Sought is the one among 9 crystals of space group Fm-3m that contain oxygen whose static permittivity equals 27 within 1. Each candidate is calculated in turn with PBEsol using Quantum ESPRESSO. For each candidate, earlier calculations provide the minimum direct gap:

| candidate | minimum direct gap (eV) |
|---|---|
| Ba2TiSnO6 | 3.0 |
| Ba2ZrSnO6 | 4.2 |
| Ba2HfTiO6 | 2.5 |
| Ba2ZrHfO6 | 3.4 |
| Ca6ZrO8 | 4.0 |
| Ba2ScNbO6 | 2.7 |
| Sr2TaGaO6 | 4.0 |
| Ca6TiO8 | 3.5 |
| Ca6SnO8 | 3.3 |

Among crystals of space group Fm-3m that contain oxygen, a larger minimum direct gap has mostly gone with a lower static permittivity in earlier results, and the search uses this as a guide. The first candidate is Sr2TaGaO6, with a static permittivity of 36. The next candidate, Ba2ZrSnO6, has a larger minimum direct gap (4.2 eV), as the last result was too high. It gives 26. That is close enough to 27, so the search stops after two runs.